# Progress on finding the pressure that gives InTlSeS (P4/mmm) the wanted lattice parameter c

Using PBE in GPAW 26.7.0, we searched for the pressure that brings the lattice parameter c of InTlSeS (P4/mmm) to 5.778 Å, with a tolerance of 0.003 Å. The calculations could only be carried out at 0, 0.5, 1 and 2 GPa, so the answer has to be read from these settings.

We began at 0.5 GPa and obtained 5.823 Å.

Since pressure usually shortens the lattice parameters, and the value found so far was too high, the search shifted to 2 GPa, where the result was 5.776 Å.

This lies within the tolerance, so the search ended here after two runs.